Target: a basal-plane Drude plasma energy of 5.165 eV for LaC2 (I4/mmm), to within 0.020 eV, by varying the pressure. Calculations were done with PBE in VASP 6.6.1. Only 0, 2, 4, 6 and 8 GPa can be used as settings for the runs.

The first run, at 2 GPa, gives 5.259 eV.

Too high, but a single run gives no direction, so we added a run at 0 GPa. It gives 5.165 eV. That is within the tolerance of the target, so the search stops here.